The change in volume per atom of CsLuBr2Cl2 (R3m) as a function of pressure

The question is which pressure gives CsLuBr2Cl2 (R3m) a change in volume per atom of −5.179 %, within 0.200 %. Runs at several settings with r2SCAN in VASP answer it. For reference, the available settings are 0.5, 1, 1.5 and 2 GPa, and no others.

We begin at 2 GPa, which gives −6.529 %.

Since the first run already used the outermost setting and fell short, only one side of the range is left to try. With 1.5 GPa, the value comes out at −5.141 %.

The value of −5.141 % at 1.5 GPa is close enough to −5.179 %, so the search ends here after two runs.